Among 15 crystals of space group P3m1, we looked for a minimum direct gap of 2.31 eV to within 0.08 eV, calculating one candidate at a time with LDA in CP2K. The crystal structures had been relaxed with PBEsol before these calculations. We used the known mean atomic mass of the candidates, listed here.

```
candidate    mean atomic mass (u)
Zn6Te2SeS3                   68.6
YScAlN3                      33.8
MgSnO2                       43.8
Cd4SiGeO8                    48.5
GeSn2Te2Se                  107.4
ScGaInN3                     45.3
Mg2Zn3PbTe6                 101.5
MgZn4CdO6                    41.2
Zn2SeS                       60.4
MgZnCdS3                     49.7
Mg6Te2SeS3                   48.0
Al3AsP2                      36.3
YSc2In3N6                    50.6
AlGa4BN6                     33.4
Sc2GaBN4                     28.3
```

Earlier results had shown that, for crystals of space group P3m1, the mean atomic mass and minimum direct gap mostly move in opposite directions, a higher mean atomic mass going with a smaller minimum direct gap. This informed the choice.

The first candidate was Cd4SiGeO8, and its minimum direct gap came out as 0.89 eV.

Since the result was too low, we chose Sc2GaBN4, with a lower mean atomic mass (28.3 u). Its result was 2.34 eV.

This crystal met 2.31 eV, which ended the search after two runs.